Out of 11 crystals that contain aluminium, we wanted the one whose minimum direct gap is 0.890 eV, give or take 0.100 eV. Each candidate was calculated in turn with PBE+D3, using SIESTA 5.4.2. The table below lists the mean nearest-neighbour distance for each candidate, as known from earlier calculations.

| candidate | structure | mean nearest-neighbour distance (Å) |
|---|---|---|
| LaAlO3 | Imma | 2.03 |
| GaAlSb2 | P-4m2 | 2.68 |
| Ga3AlN4 | P3m1 | 1.94 |
| Al4SbAsP2 | Cm | 2.43 |
| AlGa4SbAs4 | I-4m2 | 2.51 |
| Al5As3P2 | R3m | 2.42 |
| Al3SbAsP | Imm2 | 2.49 |
| AlN | zinc blende | 1.90 |
| AlP | zinc blende | 2.38 |
| Al4SbAsP2 | P-42m | 2.46 |
| Al4Se3S | P3m1 | 2.44 |

A helpful pattern from earlier work on crystals that contain aluminium is that those with a larger mean nearest-neighbour distance mostly have a smaller minimum direct gap. We can use that to decide which candidate to try. The first candidate is Ga3AlN4, and its minimum direct gap comes out at 2.260 eV. This is more than the target, which points toward a larger mean nearest-neighbour distance. LaAlO3, with 2.03 Å, gives 3.809 eV. This time the rule of thumb failed: LaAlO3 ended up further from the target. Clearly there is more to it than the mean nearest-neighbour distance, but the search continues. Since the value lies above the target, we take AlGa4SbAs4, whose mean nearest-neighbour distance is larger at 2.51 Å. Its result is 0.291 eV. A straight line through the last two results puts the target at a mean nearest-neighbour distance of about 2.43 Å. Of the crystals left, Al4SbAsP2 (Cm) comes nearest (2.43 Å), and it gives 0.934 eV. This crystal is the answer, since its result is within the tolerance of the target.